Looking through crystals of three elements for the right mean nearest-neighbour distance

The task is to find which of 11 crystals of three elements has a mean nearest-neighbour distance of 1.8720 Å, within 0.0200 Å. We shall calculate the mean nearest-neighbour distance with LDA in VASP, taking one candidate after another. The following table gives the mean atomic mass of each candidate. These values are already known.

| candidate | structure | mean atomic mass (u) |
|---|---|---|
| ZrInNi2 | P6_3/mmc | 80.9 |
| Si3Sn4C | Pmm2 | 71.4 |
| Zr2CN | Pnnm | 52.1 |
| TiIr3O8 | P2/m | 62.7 |
| Al2CdSe4 | spinel | 68.9 |
| LiTaO3 | R3c | 47.2 |
| TaVC2 | R-3m | 64.0 |
| ScGaN2 | C2/m | 35.7 |
| LiTa2O5 | Cmcm | 56.1 |
| ZrCoF6 | Fm-3m | 33.0 |
| Ta2VN3 | P-6 | 75.8 |

Earlier results for crystals of three elements show that those with a higher mean atomic mass mostly have a larger mean nearest-neighbour distance. We use this to guide our choice.

We begin with TiIr3O8, which gives a mean nearest-neighbour distance of 1.9490 Å. The result is above the target, so the next candidate should have a lower mean atomic mass. We choose LiTa2O5, with 56.1 u, and get 1.8630 Å. That is close enough to the target of 1.8720 Å, so the search ends with this crystal.